Screening of crystals that contain selenium for a prescribed formation energy

This search determines which of 10 crystals that contain selenium reaches a formation energy of -0.598 eV/atom within 0.040 eV/atom. The formation energy is obtained with r2SCAN in GPAW, for one candidate per run.

Each candidate is listed with its mean atomic mass, which does not need to be calculated.

```
candidate	structure	mean atomic mass (u)
Tl2SeBr6	Fm-3m	107
Y4AsPSe3	P-6m2	78
Sn3Te2Se	C2/m	115
Ta3VSe10	Amm2	99
Sn4Te3Se	P4/mmm	117
ZnSe	wurtzite	72
Zn2GaAgSe4	I-42m	78
Zn3Hg3Te5Se	P3m1	126
Zn3HgSe4	P3m1	89
ZrSiSe	P4/nmm	66
```

Selection rule, valid for crystals that contain selenium: a higher mean atomic mass mostly indicates a higher formation energy, according to earlier results.

Candidate 1: Zn2GaAgSe4. Calculated formation energy: -0.687 eV/atom.

Below target. Selecting a higher mean atomic mass: Zn3HgSe4, mean atomic mass 89 u, result -0.681 eV/atom.

The value is too low. Ta3VSe10, with its higher mean atomic mass of 99 u, is calculated next and yields -0.466 eV/atom.

Search terminated without result. From the results so far and the search rule, the sought crystal should have a mean atomic mass between 89 u and 99 u. None of the untried candidates falls in this interval. Closest value obtained: -0.681 eV/atom, for Zn3HgSe4.